We look for the biaxial strain in the (100) plane that gives Ti3TaNb4Ru8 (P4mm) a volume per atom of 15.53 Å³, within 0.01 Å³, using PBE calculations in VASP 6.6.1. The settings that can be run are -0.5, 0, +0.5 and +1 %, and nothing in between.

The search begins at 0 %, which gives 15.44 Å³.
So far the result is too low, and it is known that stretching a crystal usually gives it more volume. The search therefore continues with +0.5 % and obtains 15.53 Å³.
Since this is within the tolerance, no further runs are needed. In total the search took two runs.